This section describes a search: at which pressure does the Drude plasma energy of MnPt3 (Cu3Au type) come to 6.215 eV, within 0.010 eV? The calculations were done with PBEsol, using VASP 6.6.1. For this question the available settings are 0, 3, 6 and 12 GPa. Intermediate values cannot be run.

We start at 0 GPa and obtain 6.154 eV.

Since the first run, at the very edge of the range, fell short of the target, the search could only move one way. The run at 3 GPa followed and returned 6.209 eV.

Since this is within the tolerance, we stop here.